The question is which share of Zr replaced by Hf brings the transverse speed of sound of ZrC (rock salt) to 5.0 km/s, within 0.1 km/s. Calculations with PBEsol in VASP answer it. The available settings are limited to 0, 25, 50, 75 and 100 %.

The first run, at 25 %, gives 4.6 km/s. This is below the target. To find which way to go, a second run follows at 0 %. It gives 5.0 km/s. The target is 5.0 km/s, and this result is within tolerance. The search ends after two runs.